### Search over the thickness of a film with (110) faces for a target band gap of CdTe (zinc blende)

The aim is a band gap of 1.561 eV for CdTe (zinc blende), within 0.010 eV. The thickness of a film with (110) faces required is searched for with revPBE in Quantum ESPRESSO. Prior to these calculations, the structures had been relaxed with PBEsol. Calculations are available for 7, 9.3, 11.6 and 13.9 Å only.

The search is started at 7 Å, which gives 1.622 eV.
The first run was made at the extreme setting and gave a value that is too high, so only settings on one side remain. The next run, at 11.6 Å, gives 1.444 eV.
The results at 7 Å and 11.6 Å enclose the target. A run at 9.3 Å, between these settings, gives 1.566 eV.
This is within the tolerance, and the search is ended.

All runs described above are listed below in the order in which they were made.

| thickness (Å) | band gap (eV) |
|---|---|
| 7 | 1.622 |
| 11.6 | 1.444 |
| 9.3 | 1.566 |